Finding the pressure that gives HfTi3Si2Ge2 (Pm) the wanted density

Calculations with Quantum ESPRESSO at the PBEsol level are employed to determine the pressure at which the density of HfTi3Si2Ge2 (Pm) equals 7.011 g/cm³ within 0.010 g/cm³. Because runs can be performed only at 0, 1.5, 3, 4.5 and 6 GPa, the discussion that follows is confined to these settings.

A calculation at 4.5 GPa provides the starting value of 7.149 g/cm³. The result so far was too high, and since pressure raises the density, the next run used 3 GPa, which gave 7.082 g/cm³.

On a linear estimate the target lies at about 1.4 GPa, and at 1.5 GPa, the nearest setting available, one obtains 7.015 g/cm³. As this result falls within the tolerance around the target of 7.011 g/cm³, the search stopped at this point.